The question is at which biaxial strain in the (10-10) plane the density of W2C (P-31m) reaches 16.194 g/cm³, to within 0.030 g/cm³. We answer it by calculation with PET-OMat-S in UPET. It is worth stating the constraint explicitly: the only settings available for runs are -1.2, 0, +1.2 and +2.4 %.

Starting at 0 %, we find 16.583 g/cm³. The value so far is too high. Since stretching a crystal usually lowers its density, the next setting should lie on the side this indicates, and so we take +1.2 %, which gives 16.371 g/cm³. A linear estimate from the last two runs puts the target at roughly +2.2 %. The nearest setting is +2.4 %, which gives 16.174 g/cm³. With this the target of 16.194 g/cm³ is reached within the tolerance, and the search ends after three runs.